## Finding the biaxial strain in the (0001) plane that gives CdPbI4 (P3m1) a desired mean nearest-neighbour distance

We want to find the biaxial strain in the (0001) plane at which CdPbI4 (P3m1) has a mean nearest-neighbour distance of 3.1469 Å, to within 0.0010 Å, using revPBE+D3(BJ) calculations in Quantum ESPRESSO 7.5. Calculations are available only at the following settings: 0, +1.2, +2.4 and +3.6 %.

We begin at 0 % and obtain 3.1177 Å.

The value so far is too low. Since stretching a crystal usually moves its atoms apart, the next setting to try is +2.4 %, which gives 3.1365 Å.

The last two runs, joined by a straight line, suggest about +3.7 %. We therefore try +3.6 %, the nearest available setting, which gives 3.1465 Å.

The result lies within the tolerance of the target value, so no further runs are needed.

Each run mentioned above appears in the table that follows, listed in the sequence in which it was made.

\begin{tabular}{lr}
\hline
strain (\%) & mean nearest-neighbour distance (Å) \\
\hline
0 & 3.1177 \\
2.4 & 3.1365 \\
3.6 & 3.1465 \\
\hline
\end{tabular}